At which strain along [100] under uniaxial stress does the mean nearest-neighbour distance of TiWO4 (P2_1/c) reach 1.9874 Å, within 0.0004 Å? Calculations with PBE in VASP 6.6.1 answer this. Calculations can be done at -2, -1, 0, +1 and +2 % and at no other setting.

The first value, obtained at -2 %, is 1.9855 Å. It is known that stretching a crystal usually moves its atoms apart. With the current value too low, the search continues at 0 %, which yields 1.9896 Å. A linear estimate from the last two runs puts the target at about -1.1 %. The nearest available setting, -1 %, gives 1.9872 Å. This is within the tolerance, and the search ends.